Target: a mean nearest-neighbour distance of 2.5506 Å for Mo4TeSe7 (Pm), to within 0.0020 Å. Variable: biaxial strain in the (001) plane. Calculations: PBE+D3(BJ), GPAW. Calculations are available only at 0, +1.5, +3 and +4.5 %.

Run 1: 0 %, result 2.5408 Å. It is known that stretching a crystal usually moves its atoms apart. As the value so far is too low, the search continued with +1.5 %. The result was 2.5506 Å. This meets the target within the tolerance. No further runs were made.